Using MACE-MPA-0 in MACE, we calculate the mean nearest-neighbour distance of 14 crystals that contain molybdenum one by one until one reaches 2.8444 Å within 0.0300 Å. Each candidate's mean atomic mass is known beforehand:

| candidate | structure | mean atomic mass (u) |
|---|---|---|
| WMo2 | I4/mmm | 125.2 |
| Ni2MoSn | Heusler | 83.0 |
| Ta3Mo | P4/mmm | 159.7 |
| NiMo | CsCl type | 77.3 |
| HfMoN2 | P3m1 | 75.6 |
| WMoB2 | I4_1md | 75.4 |
| Ta3MoSi4Ge4 | I4mm | 86.8 |
| TaW2Mo3C6 | P3m1 | 75.7 |
| TiNb3Ru5Mo | Pm | 92.8 |
| TaMoC2 | P-6m2 | 75.2 |
| TiMo | CsCl type | 71.9 |
| Fe2NiMo2Si4 | P3m1 | 52.7 |
| Al2FeCo4Mo | R-3m | 55.2 |
| VCrMo2N4 | P-6m2 | 43.9 |

The choice is guided by earlier results for crystals that contain molybdenum: there, a higher mean atomic mass mostly means a larger mean nearest-neighbour distance.

Run 1, WMoB2: 2.0998 Å.

The value falls short, so we choose a higher mean atomic mass. Ta3Mo, with 159.7 u, gives 2.8315 Å.

That matches the target of 2.8444 Å, so this crystal is the one sought. The search ends after two runs.